Searching crystals of space group P3m1 for a target maximum zone-centre phonon frequency without LO shift

There are 12 crystals of space group P3m1 to choose from. We want one with a maximum zone-centre phonon frequency without LO shift of 1040.17 cm⁻¹, give or take 20.00 cm⁻¹. Each candidate is calculated in turn with PET-MAD-S 1.6+D3(BJ) in UPET. The mean nearest-neighbour distance of every candidate is already known from earlier calculations. Here they are.

| candidate | mean nearest-neighbour distance (Å) |
|---|---|
| AlGaInN3 | 1.942 |
| Ga7InSb8 | 2.653 |
| Sn4Te3SeS4 | 2.701 |
| AlInP2 | 2.404 |
| AgAuIBr | 2.794 |
| ZrPI | 2.700 |
| Hg3SeS2 | 2.581 |
| MgIBr | 2.771 |
| ZrHfTi2S8 | 2.489 |
| ZrSn3Se4S4 | 2.629 |
| HfPI | 2.677 |
| ZnSiN2 | 1.772 |

For crystals of space group P3m1, earlier results point one way. When the mean nearest-neighbour distance is larger, the maximum zone-centre phonon frequency without LO shift is mostly lower. That helps decide which candidate to try. The first candidate is Hg3SeS2. Its maximum zone-centre phonon frequency without LO shift comes out at 278.11 cm⁻¹. The result is below the target. We turn to a crystal with a smaller mean nearest-neighbour distance: ZnSiN2, at 1.772 Å. Its result is 1030.71 cm⁻¹. So the search has found its crystal. It took two runs.